# BeSe (zinc blende): setting the volume per atom by share of Be replaced by Mn

Calculations in VASP with r2SCAN are used here. They should find the share of Be replaced by Mn at which BeSe (zinc blende) reaches a volume per atom of 23.46 Å³, within 0.40 Å³. The choice of settings is fixed. Calculations can be done at 0, 25, 50, 75 and 100 %, and at no other values.

Run one is at 50 %. It yields 21.16 Å³. The result is too low. One run says nothing about direction. So 25 % is tried. The result is 19.20 Å³.

The linear estimate from the last two runs is 79 %. Nearest to that is 75 %, which gives 23.46 Å³. It meets the tolerance. In total the search took three runs.